Using VASP and PBE, a series of runs was performed on ZrHfO4 (P-4m2) to locate the pressure at which its maximum zone-centre phonon frequency without LO shift equals 647.30 cm⁻¹ within 0.90 cm⁻¹. Runs can be carried out at 0, 2, 4 and 6 GPa and at no other settings.

At 0 GPa, the initial calculation yields 640.27 cm⁻¹. With the first run at the outermost setting and its value too low, only settings on the opposite side are left to consider. The next run, at 4 GPa, gives 653.38 cm⁻¹. From a linear estimate based on the last two runs, about 2.1 GPa is expected to give the target. The calculation is therefore run at 2 GPa and returns 647.09 cm⁻¹. As this lies within the tolerance around the target value, 647.30 cm⁻¹, the search stops here after three runs.